I looked for the biaxial strain in the (100) plane that gives In2AsP (Pm) a volume per atom of 27.66 Å³, allowing 0.02 Å³ either way. The calculations use GFN1-xTB in tblite 0.8.0. The available runs cover 0, +0.5, +1 and +1.5 % and nothing in between.

Starting at +1 %, I obtain 27.52 Å³.

With the value too low, I used what is known from physics: stretching a crystal usually gives it more volume. That pointed me to +1.5 %, and the run gave 27.65 Å³. This result meets the target within the tolerance, and two runs were enough.